## Matching a chosen density within crystals that contain silicon

The search covers 11 crystals that contain silicon, looking for a density of 7.6 g/cm³ give or take 0.2 g/cm³. Each candidate is calculated in turn, with MACE-MPA-0 in MACE. The candidates, with their known mean atomic mass:

| candidate | mean atomic mass (u) |
|---|---|
| Ni4Pd4Si5Ge3 (Pm) | 63.67 |
| ZrPtSiGe (Pmm2) | 96.75 |
| Ti3Co3SiGe2 (P-6) | 54.86 |
| TiSiO4 (R-3m) | 23.32 |
| Cu4SiP10 (R3m) | 39.47 |
| Ti3VSi2Ge2 (Pmmm) | 49.50 |
| Ni2Pd2Si3Ge (Pm) | 60.89 |
| ZrRuSi2Ge2 (C2) | 65.62 |
| HfW3Si5 (Cm) | 96.71 |
| SiGeS2O2 (Cmmm) | 32.81 |
| Ni2SiGe (Heusler) | 54.53 |

Earlier results suggest a rule for crystals that contain silicon. Those with a higher mean atomic mass mostly show a higher density, and the next candidate is picked accordingly.

The first candidate is Cu4SiP10, with a density of 3.9 g/cm³.

That is too low, so next comes a crystal with a higher mean atomic mass: Ni4Pd4Si5Ge3, at 63.67 u. It gives 7.5 g/cm³.

The crystal matches the target of 7.6 g/cm³, so no further crystals need checking.